Among 12 crystals that contain phosphorus, we look for a minimum direct gap of 0.5 eV, within 0.1 eV, by computing one candidate at a time with TPSS in VASP 6.6.1.

For each candidate, the formation energy is known from earlier calculations, as the following table shows.

```json
[
  {"candidate": "Al2InAsP2", "structure": "P3m1", "formation energy (eV/atom)": -0.43},
  {"candidate": "K2Mg2SbP", "structure": "P4mm", "formation energy (eV/atom)": -0.64},
  {"candidate": "Al3As2P", "structure": "Imm2", "formation energy (eV/atom)": -0.54},
  {"candidate": "SrZnPF", "structure": "P4/nmm", "formation energy (eV/atom)": -1.92},
  {"candidate": "ScPS4", "structure": "I-4", "formation energy (eV/atom)": -0.80},
  {"candidate": "B6Sb5P", "structure": "P3m1", "formation energy (eV/atom)": 0.34},
  {"candidate": "Al3As2P", "structure": "P3m1", "formation energy (eV/atom)": -0.54},
  {"candidate": "MgSnAsP", "structure": "I2_12_12_1", "formation energy (eV/atom)": -0.36},
  {"candidate": "InPS4", "structure": "I-4", "formation energy (eV/atom)": -0.37},
  {"candidate": "MgSnSbP", "structure": "I2_12_12_1", "formation energy (eV/atom)": -0.22},
  {"candidate": "Al3SbP2", "structure": "Imm2", "formation energy (eV/atom)": -0.43},
  {"candidate": "AlInAsP", "structure": "P3m1", "formation energy (eV/atom)": -0.34}
]
```

The choice of candidates follows a trend seen in earlier results for crystals that contain phosphorus. In these, a higher formation energy usually comes with a smaller minimum direct gap.

We start with Al3As2P (Imm2) and obtain a minimum direct gap of 1.6 eV. The result lies above the target, which points to B6Sb5P with its higher formation energy of 0.34 eV/atom. It yields 0.5 eV. This crystal fulfils the criterion, which concludes the search.